Crystals that contain zinc selected by volume per atom

Calculations with LDA in CP2K, carried out for one candidate at a time, are used to find which of 8 crystals that contain zinc has a volume per atom of 19.495 Å³ within 0.500 Å³. The mean atomic mass of each candidate is already known and is listed below.

```
candidate      structure  mean atomic mass (u)
ZnSCl             P2_1/m                    44
Zn2Sn2SeS3          P3m1                    68
MgZn2Al2Si3N8         Pm                    25
MgZnO2            Pmn2_1                    30
ZnIn2O4           spinel                    51
ZnHgSeS              R3m                    94
ZnPbSe2             R-3m                   108
Mg2ZnCdS4          I-42m                    44
```

Among crystals that contain zinc, a higher mean atomic mass has in earlier results mostly gone together with a larger volume per atom, and the selection follows this relation. The search begins with MgZnO2, whose volume per atom comes out as 11.639 Å³. The value lies below the target. The search therefore moves to Zn2Sn2SeS3, with a higher mean atomic mass of 68 u, and obtains 25.068 Å³. By a linear estimate, the target corresponds to a mean atomic mass of about 52 u. ZnIn2O4, whose mean atomic mass of 51 u is nearest among the remaining candidates, yields 12.472 Å³. The search ended without a match. The results so far and the rule that guided the search place the wanted crystal at a mean atomic mass between 51 u and 68 u, but none of the untried candidates lies in that range. The closest result was that of Zn2Sn2SeS3, at 25.068 Å³.